Among 14 crystals that contain oxygen, a crystal is sought whose minimum direct gap equals 6.123 eV, within 0.200 eV. Each candidate is calculated in turn with mBJ in VASP 6.6.1. For the relaxation of the structures, which was done first, PBEsol was used. Known values of the mean atomic mass for all candidates appear in the table below.

```
candidate           structure  mean atomic mass (u)
TiSnO3       cubic perovskite                 42.91
Sn2Pb4P2O13              Imm2                 63.63
GeO2                   P6_322                 34.88
NaPb2BiO6                P4mm                 74.24
ZrSi3O8                    C2                 25.29
Al2O3                    Pbcn                 20.39
SnSiO4                  F-43m                 35.13
BaSrTi2O6               Fm-3m                 41.67
ZrHf2Si3O12                P1                 40.25
Al2SiO5                  C2/c                 20.26
HfCu2WO6                  R-3                 58.54
CaHfAl2O6                Imm2                 36.85
Zn2SnO4                  Pbam                 44.78
BaSrZr2O6                Amm2                 50.34
```

Earlier results for crystals that contain oxygen show that those with a higher mean atomic mass mostly have a smaller minimum direct gap, and this guides the choice.

The first candidate is BaSrTi2O6, with a calculated minimum direct gap of 2.781 eV.

The value is below the target. Moving to a lower mean atomic mass, the search turns to Al2SiO5 (20.26 u), which gives 7.538 eV.

A straight line through the last two results places the target at a mean atomic mass of about 26.63 u. Of the remaining candidates, ZrSi3O8 comes closest (25.29 u), and it gives 6.844 eV.

A linear estimate puts the target at a mean atomic mass of about 30.52 u. Of the remaining crystals, GeO2 is nearest, at 34.88 u, and it yields 6.206 eV.

That crystal meets the target of 6.123 eV, and the search stops here.